**Finding the strain along [010] under uniaxial stress that gives WMoO6 (Pm) a chosen mean nearest-neighbour distance**

The aim is a mean nearest-neighbour distance of 1.8084 Å for WMoO6 (Pm), within 0.0009 Å, and the setting to vary is the strain along [010] under uniaxial stress. Each run is an rVV10 calculation in VASP 6.6.1. For this question I work with the settings -2.4, -1.2, 0, +1.2 and +2.4 % only, because those are the ones at which a run can be done.

Starting at -2.4 %, I find 1.7907 Å. The value so far is too low. Since stretching a crystal usually moves its atoms apart, I move to -1.2 %, which gives 1.7945 Å. Drawing a straight line through the last two results, I expect the target near +3.2 %. I take the closest available setting, +2.4 %, and get 1.8081 Å. The result lies within the tolerance of the target, so I am done after three runs.